### Cs2O (R-3m): setting the lattice parameter c with the pressure

Using r2SCAN in GPAW 26.7.0, we look for the pressure that brings the lattice parameter c of Cs2O (R-3m) to 19.76 Å, with a tolerance of 0.10 Å. The available settings are limited to 0, 0.5, 1 and 1.5 GPa.

The first calculation is done at 0 GPa. It comes out at 20.20 Å.

Our current value is too high, and pressure usually shortens the lattice parameters. The search therefore moves to 1 GPa, which gives 19.21 Å.

A straight line through the last two runs reaches the target at about 0.44 GPa. The nearest setting available is 0.5 GPa, which gives 19.51 Å.

The target of 19.76 Å sits between the results for 0 GPa and 0.5 GPa, two neighbouring settings, but neither comes within the tolerance. The search therefore ends with no setting found. The closer result belongs to 0.5 GPa at 19.51 Å, and a straight line between the two gives about 0.32 GPa as the point where the target would be met.